### Picking from films with (001) faces by surface energy

Search among 13 films with (001) faces for a surface energy of 2.46 J/m², tolerance 0.10 J/m². Each candidate run separately with r2SCAN in VASP.

Known from earlier runs: the mean nearest-neighbour distance of each candidate. See the table.

| candidate | crystal structure | film | mean nearest-neighbour distance (Å) |
|---|---|---|---|
| SiN2(001) | Pa-3 | 11.1 Å | 1.604 |
| NaSbO2(001) | C2/c | 4.4 Å | 2.019 |
| NiAuSn(001) | I4/mmm | 18.8 Å | 2.669 |
| KHgS(001) | C2/m | 14.2 Å | 2.840 |
| Y2HfO5(001) | Cmcm | 16.1 Å | 2.094 |
| Nb3CN2(001) | Immm | 18.8 Å | 2.148 |
| Rb2CuBr2Cl2(001) | Cmce | 7.1 Å | 2.606 |
| CoWP(001) | Pnma | 6.7 Å | 2.235 |
| SnS2(001) | Fd-3m | 7.9 Å | 2.516 |
| LiFeO2(001) | I4_1/amd | 4.1 Å | 2.018 |
| ZrTi4N5(001) | Immm | 7.6 Å | 2.024 |
| BaTeO3(001) | P2_1/m | 13.5 Å | 2.047 |
| TiO2(001) | Pbcn | 7.3 Å | 1.856 |

Earlier results on films with (001) faces: as the mean nearest-neighbour distance rises, the surface energy mostly falls. A larger mean nearest-neighbour distance usually means a lower surface energy. This guides which candidate to try. Began with Rb2CuBr2Cl2(001), which gives 0.15 J/m². Too low a result points to a smaller mean nearest-neighbour distance, and SiN2(001), at 1.604 Å, is calculated next, yielding 2.51 J/m². That matches the target of 2.46 J/m². This is the crystal we looked for.